Which share of Cl replaced by Br brings the lattice parameter c of HfTiN2Cl2 (P2_1/m) to 9.14 Å, within 0.03 Å? PBE+D3(BJ) calculations in VASP are made at several settings to find out. Runs are available only at 0, 25, 50, 75 and 100 %.

A first calculation at 100 % yields 9.37 Å. With the extreme setting, the first result was too high. The search therefore continued on the one remaining side with 50 %, which gave 9.12 Å. This is within the tolerance. The search ends after two runs. Interpolating between the runs places exactly 9.14 Å at about 54.0 %.